Mg2Ge (antifluorite): density against pressure

Question: at which pressure does the density of Mg2Ge (antifluorite) reach 3.212 g/cm³, within 0.008 g/cm³? We answer this with r2SCAN calculations in GPAW 26.7.0. Runs can be done at 0, 1, 2 and 3 GPa and nowhere else. Any answer has to come from one of these settings.

The search begins at 3 GPa, with a result of 3.264 g/cm³.

The last result is too high. The relevant physics is that pressure raises the density. 2 GPa lies on the side this suggests. Its result is 3.215 g/cm³.

This matches 3.212 g/cm³ within the tolerance. No further runs are needed.